It is to be determined at which biaxial strain in the (100) plane the minimum direct gap of Ga2O3 (C2/m) is 3.48 eV, with a tolerance of 0.01 eV. HSE06@PBE calculations in GPAW are used for this. The structures used here had been relaxed beforehand with PBE. Only the settings 0, +1.5, +3 and +4.5 % are available for the runs.

A first run was made at 0 %, giving 3.66 eV.

The first run was made at an end of the available range, and the value obtained was too high. Only settings on one side therefore remain, and +1.5 % is used next. A value of 3.57 eV is obtained.

Drawing a straight line through the last two results gives about +3.0 % for the target. At +3 %, the nearest setting available, 3.48 eV was found.

The result lies within the tolerance of the target, and no further runs are made. In total, three runs were required.

The runs reported so far are collected in the following table, in the order in which they were made.

```
strain (%)  minimum direct gap (eV)
0                              3.66
1.5                            3.57
3                              3.48
```